### BaTiO3 (P4mm): mean nearest-neighbour distance controlled by strain along [001] under uniaxial stress

The target is a mean nearest-neighbour distance of 2.1049 Å for BaTiO3 (P4mm), to within 0.0010 Å. The setting varied is strain along [001] under uniaxial stress, and each run uses PBEsol in GPAW 26.7.0. Runs exist for -3, -2, -1 and 0 % only.

At 0 %, the starting point, the result is 2.0942 Å. Too low a value at the very first setting, which lies at one end of the range, leaves settings on one side only. Of these, -2 % is tried next and gives 2.1073 Å. With the target bracketed by -2 % and 0 %, a run at -1 % follows and yields 2.1006 Å. The search ends without a match. The target of 2.1049 Å falls between the results for -2 % and -1 %, two neighbouring settings, and neither is within the tolerance. -2 % is closer, with 2.1073 Å, and a straight line between the results meets the target at about -1.6 %.

In the table that follows, each run is given in the order it was carried out.

| strain (%) | mean nearest-neighbour distance (Å) |
|---|---|
| 0 | 2.0942 |
| -2 | 2.1073 |
| -1 | 2.1006 |